### Searching crystals of three elements for a target transverse speed of sound

The aim is to find, among 10 crystals of three elements, one with a transverse speed of sound of 5.2 km/s (tolerance 0.1 km/s). Candidates are calculated one by one using MACE-MPA-0 in MACE 0.3.16. Values of volume per atom from earlier calculations are listed for every candidate below.

```
candidate	structure	volume per atom (Å³)
ZrTaSi2	Pmmm	16.84
Zn2TeSe	P2	24.00
Ti2AlB	P6_3/mmc	14.63
K2AgBi	Cmcm	36.64
ScNbC2	P4/mmm	11.93
Ni2AgSn	Pmm2	14.97
MgTiSe3	Cm	22.96
Ti2Sn3O10	Cmmm	11.79
Pb2SeS	Pmmn	28.76
RbBiTe2	P6_3/mmc	40.00
```

The choice was guided by earlier results for crystals of three elements: where the volume per atom is larger, the transverse speed of sound is mostly lower.

1. Starting with Pb2SeS, the calculated transverse speed of sound is 1.7 km/s.
2. Too low. Moving to a smaller volume per atom, the search takes ScNbC2, at 11.93 Å³, which returns 5.3 km/s.

The search ends with this crystal, whose result is within the tolerance.